# Searching crystals of space group Pmn2_1 for a target density

Using SevenNet-0 in SevenNet, we look through 12 crystals of space group Pmn2_1 one by one for a density of 7.65 g/cm³, within 0.30 g/cm³.

For every candidate, the mean atomic mass is known in advance and is listed below.

| candidate | mean atomic mass (u) |
|---|---|
| Mo2AsP | 74.45 |
| TaBiO4 | 75.65 |
| KLaSi2O6 | 33.02 |
| CoPtSiGe | 88.68 |
| FeNiB2 | 34.04 |
| GaNi2Bi | 99.02 |
| TaNbO5 | 50.55 |
| Pd2SiGe | 78.39 |
| Al2NiPt | 76.93 |
| Ti2Pt2SiGe | 97.77 |
| ZrNiGe2 | 73.79 |
| Ca3MgOF6 | 24.96 |

Among crystals of space group Pmn2_1, a higher mean atomic mass has mostly gone with a higher density in earlier results. We use this to choose the next candidate. For Ti2Pt2SiGe, the first candidate, the calculated density is 10.47 g/cm³. Since the value is too high, a crystal with a lower mean atomic mass comes next. That is ZrNiGe2, at 73.79 u, and it yields 7.40 g/cm³. This is the crystal we were looking for, so the search ends here.